### Dependence of the strain normal to the plane of CdSnF6 (R-3) on biaxial strain in the (0001) plane

For CdSnF6 (R-3), the biaxial strain in the (0001) plane is varied until the strain normal to the plane is within 0.100 % of -0.598 %. All runs use r2SCAN in VASP. No runs are provided outside the set -1.5, -0.75, +0.75 and +1.5 %.

The first run, at -0.75 %, gives 0.578 %. Value so far: too high. Physically, a crystal that is stretched in a plane usually gets thinner across it. The search therefore moves to +0.75 %, with the result -0.590 %. That lies within the tolerance, so no further runs are made.